The task is to find, among 12 crystals of space group P4/mmm, one whose shear modulus is 103.07 GPa within 3.00 GPa. Candidates are calculated one by one with PET-OMat-S, using UPET. Earlier calculations give the mean nearest-neighbour distance of each candidate, as listed in the following table.

<table>
<tr><th>candidate</th><th>mean nearest-neighbour distance (Å)</th></tr>
<tr><td>HfCrC2</td><td>2.1957</td></tr>
<tr><td>Ti2AlRu</td><td>2.6917</td></tr>
<tr><td>Ti2Al9W</td><td>2.7804</td></tr>
<tr><td>Fe5Co2PdPt2</td><td>2.5697</td></tr>
<tr><td>Fe5Co3Pd2</td><td>2.5198</td></tr>
<tr><td>Y3InN4</td><td>2.3932</td></tr>
<tr><td>Co2NiIrGe4</td><td>2.5656</td></tr>
<tr><td>Al5Cu3Pt2</td><td>2.6219</td></tr>
<tr><td>Ti6PdPt</td><td>2.7535</td></tr>
<tr><td>LiAl3Ni12</td><td>2.4960</td></tr>
<tr><td>GaPb2SbO6</td><td>2.1335</td></tr>
<tr><td>KGdMo2O6</td><td>2.1673</td></tr>
</table>

In the search that follows, one guide is the trend seen earlier for crystals of space group P4/mmm: where the mean nearest-neighbour distance is larger, the shear modulus is mostly lower. A first calculation, for Fe5Co2PdPt2, yields a shear modulus of 78.25 GPa. This is too low, so a crystal with a smaller mean nearest-neighbour distance comes next: Y3InN4, with 2.3932 Å. It gives 102.11 GPa. That matches the target of 103.07 GPa within the tolerance, so this is the crystal that was looked for.